**Candidates among crystals of space group R32 that contain oxygen for a specified minimum direct gap**

Which of 8 crystals of space group R32 that contain oxygen has a minimum direct gap of 1.38 eV, within 0.06 eV? I calculate the minimum direct gap one candidate at a time with LDA in the unnamed code.

The table below lists the formation energy of every candidate, taken from earlier calculations.

| candidate | formation energy (eV/atom) |
|---|---|
| BaHfAl2O6 | -3.2699 |
| BaZrAl2O6 | -3.2857 |
| MgAl2SnO6 | -2.7705 |
| SrSc2ZrO6 | -3.5895 |
| MgHfAl2O6 | -3.3366 |
| SrSc2TiO6 | -3.4331 |
| BaTiAl2O6 | -3.0743 |
| SrSc2SnO6 | -3.0364 |

Among crystals of space group R32 that contain oxygen, a higher formation energy has mostly gone with a smaller minimum direct gap in earlier results. This guides which candidate I try next. First, SrSc2TiO6: 2.33 eV. Above the target, so the next candidate should have a higher formation energy. BaTiAl2O6, at -3.0743 eV/atom, gives 1.66 eV. Too high. I pick SrSc2SnO6, with a higher formation energy of -3.0364 eV/atom, and get 1.41 eV. This is the crystal I was looking for, so the search ends here.